# Search over share of Al replaced by Ga for a set lattice parameter c in MgAl2O4 (R3m)

We want the share of Al replaced by Ga that brings the lattice parameter c of MgAl2O4 (R3m) to 14.26 Å, give or take 0.02 Å. Calculations with PBEsol, run in the unnamed code, are used to find it. We can run at 0, 25, 50, 75 and 100 % and at no other settings.

First run at 100 %: 14.40 Å. Value too high on the first run, at the limit of the range. With only one side left to try, 50 % is the obvious next step. It returns 14.25 Å. This meets the target of 14.26 Å to within the tolerance, and the search ends. For the record, interpolation gives about 53.3 % as the setting for exactly 14.26 Å.